Task for Ba2HfTiO6 (P4/mmm): tune the biaxial strain in the (100) plane until the mean nearest-neighbour distance hits 2.1870 Å, within 0.0010 Å. All runs use r2SCAN in the unnamed plane-wave code. The only settings we can calculate are -1.6, -0.8, 0, +0.8 and +1.6 %.

At 0 % the calculation returns 2.1827 Å.

So far the value is too low, and stretching a crystal usually moves its atoms apart. This points to +0.8 % as the next setting. It gives 2.1865 Å.

This meets the target of 2.1870 Å, so no further runs are needed.